Crystals of space group Cmcm screened by minimum direct gap

The aim was to find which of 13 crystals of space group Cmcm had a minimum direct gap of 6.0 eV, within 0.2 eV. The minimum direct gap was calculated for one candidate at a time with PBE in GPAW. Before these calculations, all structures were relaxed with PBEsol.

The following table lists the mean atomic mass of each candidate, which was known before any calculation.

```
candidate,mean atomic mass (u)
Li4GeO4,18.27
Pb2O3,92.48
NaNbO3,32.78
MgZr2O5,35.84
LiTaO3,47.18
K2AuAs,87.52
Ag2S,82.60
CsYCdSe3,95.19
MgTi2O5,25.00
MgHf2O5,57.66
LiClO4,17.73
BaBiClO2,82.75
Li4PbO4,33.22
```

In earlier results for crystals of space group Cmcm, those with a higher mean atomic mass mostly had a smaller minimum direct gap, and this trend guided the search. First, Li4PbO4 was calculated, giving 1.6 eV. The value fell short of the target, so the search moved to a lower mean atomic mass, taking LiClO4 (17.73 u). It gave 6.1 eV. This was the crystal that had been looked for, and the search ended after two runs.